### Search over biaxial strain in the (001) plane for a target in-plane stress in GaSb (zinc blende)

At which biaxial strain in the (001) plane does the in-plane stress of GaSb (zinc blende) come to -1.957 GPa, within 0.200 GPa? Calculations with LDA in SIESTA 5.4.2 are used to answer this. Runs are possible at -2, -1, +1 and +2 % only, so the answer has to be one of these settings.

At +2 %, the first run yields 1.606 GPa. With the value too high, the choice of the next setting follows from the fact that more stretching needs more tensile stress. It is +1 %, with a result of 0.809 GPa. According to a straight line through the two latest runs, the target should be met near -2.5 %. The nearest setting, -2 %, gives -1.919 GPa. With this value inside the tolerance, the search stops after three runs.